### Finding the share of Se replaced by Te that gives CaSe (rock salt) a chosen Poisson's ratio

We look for the share of Se replaced by Te at which the Poisson's ratio of CaSe (rock salt) reaches 0.239 within 0.001, and answer this with PBEsol calculations in VASP 6.6.1. Calculations are possible at 0, 25, 50, 75 and 100 % and at no intermediate or further settings.

We start at 100 % and obtain 0.241. A first result above the target at the outermost setting leaves only one direction open. The search therefore turns to 50 % and finds 0.235. The last two runs, joined by a straight line, point to about 83 %. At 75 %, the nearest available setting, the result is 0.239. The value falls within the tolerance, and the search concludes here.